Goal for NbAlRu6 (P4/mmm): find the biaxial strain in the (001) plane at which its volume per atom reaches 14.26 Å³, within 0.01 Å³. We calculate this with r2SCAN in VASP. The available settings are limited to 0, +1.2, +2.4 and +3.6 %, and the answer must be sought among these.

We started at 0 % and got 14.15 Å³.

+2.4 % is the next setting to try, since the current value is too low and stretching a crystal usually gives it more volume. It comes out at 14.34 Å³.

The linear estimate says about +1.4 %. We ran the nearest available setting, +1.2 %, and got 14.26 Å³.

Close enough to 14.26 Å³, so we're done.